The aim here is to find the biaxial strain in the (0001) plane at which the volume per atom of WMo3N4 (P-3m1) comes to 10.200 Å³, within 0.030 Å³. Each step is a PBEsol calculation run in SIESTA. Calculations are available only at -2, -1, 0, +1 and +2 %, so the answer has to be one of these settings.

A first calculation at 0 % yields 9.926 Å³. Because stretching a crystal usually gives it more volume and the current value is too low, the search moves to +1 %. The result there is 10.068 Å³. The linear estimate from the last two runs is about +1.9 %. The nearest setting we can use is +2 %, giving 10.209 Å³. The run at +2 % gives 10.209 Å³ and so meets the target. In total we needed three runs.